We look for a crystal with an elastic constant C13 of 22 GPa, within 3 GPa, among 13 crystals of four elements, calculating one candidate after another with MACE-MPA-0 in MACE 0.3.16.

The volume per atom of every candidate is known from earlier calculations and is listed here.

```
candidate           volume per atom (Å³)
GaInBiP (P3m1)                     30.13
Mg3Zn4CdO8 (P3m1)                  12.80
Ga2InB2P5 (I-4m2)                  17.62
LaTiSO6 (P312)                     12.21
In2CdGeO6 (P-6m2)                  13.82
KScPBr (R3m)                       27.50
ScAlGa2O6 (P-6m2)                  10.91
AlCoBi2O6 (P4/mmm)                 11.13
FeNiSi2O6 (R-3)                    11.10
Mn2ZnFeC (P4/mmm)                  11.49
SrNbAl2O6 (P4/mmm)                 10.23
Ca3In3CdPb (R-3m)                  29.10
Ga2InBiO6 (P-3m1)                  12.87
```

For crystals of four elements, past results indicate that the volume per atom and the elastic constant C13 tend to move in opposite directions. A larger volume per atom therefore points to a lower elastic constant C13, which informs the next choice. Beginning with SrNbAl2O6, we obtain an elastic constant C13 of 105 GPa. Too high, so we turn to a larger volume per atom, choosing Ca3In3CdPb (29.10 Å³), which gives 21 GPa. With that result, the search has found its crystal, after two runs.